# Setting the band gap of Ba3SrNb2O9 (P6_3/mmc) through the biaxial strain in the (0001) plane

At what biaxial strain in the (0001) plane does Ba3SrNb2O9 (P6_3/mmc) reach a band gap of 5.44 eV, to within 0.01 eV? I run HSE06@PBE calculations in GPAW to answer that. For the structures, I rely on relaxations done with r2SCAN before the present calculations. I can run the calculations at -2.25, -1.5, -0.75 and 0 % and at no other settings.

I start at 0 % and get 5.32 eV. A value below the target came from the very first run, which used an extreme setting. Only the settings on the opposite side are left, and −1.5 % is tried next, giving 5.41 eV. The linear estimate from the last two runs puts the target at about −2.00 %. At −2.25 %, the closest setting I can use, the value is 5.44 eV. That result is close enough to 5.44 eV, and the search ends after three runs.